This section asks which pressure gives La2ZnNiSb4 (P-4m2) a lattice parameter c of 9.830 Å, within 0.020 Å, and answers it with PBEsol calculations in VASP. Calculations can be done at 0, 2, 4 and 8 GPa and at no other setting.

The first run, at 4 GPa, gives 10.066 Å.
It is known that pressure usually shortens the lattice parameters. With the current value too high, the search continues at 8 GPa, which yields 9.844 Å.
This is within the tolerance, and the search ends.